**A target degree of spin polarisation near the Fermi level among crystals of space group P2_1**

I wanted to find which of 8 crystals of space group P2_1 has a degree of spin polarisation near the Fermi level of 34 %, within 2 %, calculating the degree of spin polarisation near the Fermi level for one candidate at a time with r2SCAN in the unnamed plane-wave code. The geometries come from a prior relaxation with PBE.

The candidates and their known mean atomic mass are as follows.

| candidate | mean atomic mass (u) |
|---|---|
| Mn2AlSb | 64.7 |
| MnFeGe2 | 64.0 |
| Mn2SiGe | 52.6 |
| InCo2Sb | 88.6 |
| MnCrAlSb | 63.9 |
| Mn2AlAs | 52.9 |
| CrAlCuSb | 66.1 |
| CrCoSi2 | 41.8 |

To choose among the candidates, I rely on earlier results for crystals of space group P2_1, which show that those with a higher mean atomic mass mostly have a lower degree of spin polarisation near the Fermi level. Starting candidate: CrAlCuSb, result 16 %. Since the value falls short of the target, I took Mn2AlAs, whose mean atomic mass is lower at 52.9 u. The result was 17 %. The result is below the target. Next came CrCoSi2, with a lower mean atomic mass of 41.8 u, which gave 33 %. This crystal is the one I was looking for.